### A target density of states near the Fermi level among films that contain nickel

The question here is which of 11 films that contain nickel has a density of states near the Fermi level of 0.32 states/eV per atom, within 0.04 states/eV per atom. We calculate the density of states near the Fermi level for one candidate at a time, using vdW-DF-cx in SIESTA. The table below gives the mean nearest-neighbour distance for each candidate, taken from earlier calculations.

```json
[
  {"candidate": "NiGe(010)", "crystal structure": "Pnma", "film": "3.5 Å", "mean nearest-neighbour distance (Å)": 2.4010},
  {"candidate": "NiSi2(111)", "crystal structure": "fluorite", "film": "12.4 Å", "mean nearest-neighbour distance (Å)": 2.3354},
  {"candidate": "NiPt(110)", "crystal structure": "P4/mmm", "film": "5.7 Å", "mean nearest-neighbour distance (Å)": 2.5726},
  {"candidate": "MnNi(110)", "crystal structure": "CsCl type", "film": "10.3 Å", "mean nearest-neighbour distance (Å)": 2.4468},
  {"candidate": "Al4Ni3(001)", "crystal structure": "C2/m", "film": "4.5 Å", "mean nearest-neighbour distance (Å)": 2.4100},
  {"candidate": "AlNi2Pt2Si3(010)", "crystal structure": "–", "film": "11 Å, Al at the surface", "mean nearest-neighbour distance (Å)": 2.3589},
  {"candidate": "Ni2Pt2Si3Ge(010)", "crystal structure": "–", "film": "11 Å, Ge at the surface", "mean nearest-neighbour distance (Å)": 2.3746},
  {"candidate": "HfCoNiSi2(100)", "crystal structure": "I-4m2", "film": "7.5 Å", "mean nearest-neighbour distance (Å)": 2.3217},
  {"candidate": "NiPtSi2(010)", "crystal structure": "–", "film": "11 Å, Si at the surface", "mean nearest-neighbour distance (Å)": 2.3476},
  {"candidate": "FeNiPt2(110)", "crystal structure": "–", "film": "8 Å, Ni at the surface", "mean nearest-neighbour distance (Å)": 2.5442},
  {"candidate": "Co3Ni(110)", "crystal structure": "P4/mmm", "film": "6.9 Å", "mean nearest-neighbour distance (Å)": 2.3940}
]
```

In films that contain nickel, as earlier results show, the density of states near the Fermi level is mostly higher when the mean nearest-neighbour distance is larger. This served as our guide in the search.

Our first candidate, AlNi2Pt2Si3(010), gives a density of states near the Fermi level of 0.45 states/eV per atom. To bring the value down, we take NiSi2(111), which has a smaller mean nearest-neighbour distance (2.3354 Å). This gives 0.33 states/eV per atom. This is the crystal we were looking for, so the search ends here.